# Looking for a target minimum direct gap among crystals that contain germanium

We are looking for a crystal among 16 crystals that contain germanium with a minimum direct gap of 1.18 eV, give or take 0.10 eV. Each candidate is calculated in turn with rev-vdW-DF2 in CP2K 2026.2. The crystal structures had been relaxed with PBE before these calculations.

Known mean atomic mass of the candidates:

| candidate | mean atomic mass (u) |
|---|---|
| Ge3Sn3N8 (R3) | 49.01 |
| Si3Ge2 (R3m) | 45.90 |
| HfGe2N4 (Pm) | 54.25 |
| Zr3GeO8 (I-42m) | 39.52 |
| Ge2SnN4 (Pm) | 45.71 |
| TiGe3O8 (C2/m) | 32.81 |
| Si3GeO8 (P-4m2) | 23.74 |
| SiGe (Pnma) | 50.36 |
| Si3Ge3N8 (Cc) | 29.59 |
| K2GeAs2 (Ibam) | 60.13 |
| Zr3Ge3N8 (R3) | 43.12 |
| MgGe2PbN4 (Cm) | 54.10 |
| Ge2SiN4 (Pm) | 32.77 |
| Hf3Ge3N8 (R3) | 61.82 |
| SiGe3O8 (C2/m) | 31.16 |
| GePbCO6 (P2) | 43.09 |

In earlier results for crystals that contain germanium, the crystals with a smaller minimum direct gap were mostly the ones with a higher mean atomic mass, so we use the mean atomic mass to guide the search.

First up is Zr3GeO8, with a minimum direct gap of 4.16 eV. That is too high. The next candidate, Hf3Ge3N8, has a higher mean atomic mass (61.82 u) and gives 1.23 eV. Hf3Ge3N8 meets the target with 1.23 eV, close enough to 1.18 eV. That took two runs.